I search for the share of Pb replaced by Sn that brings the mean nearest-neighbour distance of PbO (P4/nmm) to 2.2311 Å ± 0.0020 Å, calculating with r2SCAN+rVV10 in the unnamed code. I can run calculations only at the following settings: 0, 25, 50, 75 and 100 %.

Run one, at 75 %: 2.2215 Å. Too low so far. I probe 100 % to see which way the value moves, and obtain 2.2161 Å. Fitting a straight line to the last two runs, I expect the target near 31 %. The run at 25 %, the nearest option, gives 2.2359 Å. Drawing a straight line through the last two results puts the target near 43 %. At 50 %, the nearest setting, I obtain 2.2281 Å. I found no setting that works. The target of 2.2311 Å lies between the results for 25 % and 50 %, which are neighbours in the list, yet both miss the tolerance. Closest: 50 %, with 2.2281 Å. Linear interpolation puts the target near 40 %.